Among 13 crystals that contain lithium, a crystal with a density of 4.21 g/cm³, within 0.20 g/cm³, was sought. The density was calculated for one candidate at a time with r2SCAN in VASP.

The candidates and their known values of mean atomic mass are given in the table below.

```
candidate           mean atomic mass (u)
LiO (P4_2/mmc)                      11.5
Li3In (Fm-3m)                       33.9
LiZnH2 (P4/mmm)                     18.6
LiAgCl2 (R-3m)                      46.4
Li2NbSe2 (Fmm2)                     52.9
Li2WSnO6 (R3)                       41.2
Li5In4 (P-3m1)                      54.9
K2LiSbCl6 (Fm-3m)                   42.0
LiCo6P4 (P-6m2)                     44.0
LiLu2Pt (Heusler)                  138.0
CsLiSn4Cl10 (I422)                  60.6
RbLiS (P4/nmm)                      41.5
CsLi2Cl3 (Cmcm)                     42.2
```

Among crystals that contain lithium, a higher mean atomic mass has mostly gone with a higher density in earlier results, and the selection was made accordingly.

The calculation for LiLu2Pt, taken first, yields 11.40 g/cm³. The value lies above the target. Li2NbSe2, whose mean atomic mass is lower at 52.9 u, was calculated next and gives 4.26 g/cm³. This crystal meets the criterion, and the search stops here.